At what biaxial strain in the (001) plane does the band gap of GaInP2 (P-4m2) come to 2.526 eV, within 0.020 eV? Calculations with PBE0@PBE in GPAW 26.7.0 provide the answer. The crystal structures were relaxed beforehand with a different method, PBEsol. Only a fixed set of settings could be run, namely -2.4, -1.2, 0, +1.2 and +2.4 %.

At 0 %, the first calculation yielded 2.431 eV. As the result was below the target and its direction of change was not yet known, I tried +1.2 % next and obtained 2.365 eV. A straight line through the last two runs reaches the target at about −1.7 %. The nearest available setting is −1.2 %, and it gave 2.490 eV. From a straight line through the previous two runs, I estimated about −1.9 %. The nearest setting available was −2.4 %, where the value came out as 2.539 eV. This falls within the tolerance, and the search was complete.